The question is which biaxial strain in the (0001) plane brings the strain normal to the plane of TaNbSe2S2 (P3m1) to -1.68 %, within 0.10 %. Calculations with PBE+D3(BJ) in VASP answer it. Runs are possible only at -3, -1.5, +1.5 and +3 %.

Starting at -3 % yields 0.98 %. So far the result is too high. Since a crystal that is stretched in a plane usually gets thinner across it, the next setting is +1.5 %. It gave -0.73 %.

The linear estimate from the last two runs is about +4.0 %. The closest setting on offer is +3 %. The result is -1.70 %. This is within the tolerance. The search ends.

The runs are collected below. They are listed in the order they were carried out.

| strain (%) | normal strain (%) |
|---|---|
| -3 | 0.98 |
| 1.5 | -0.73 |
| 3 | -1.70 |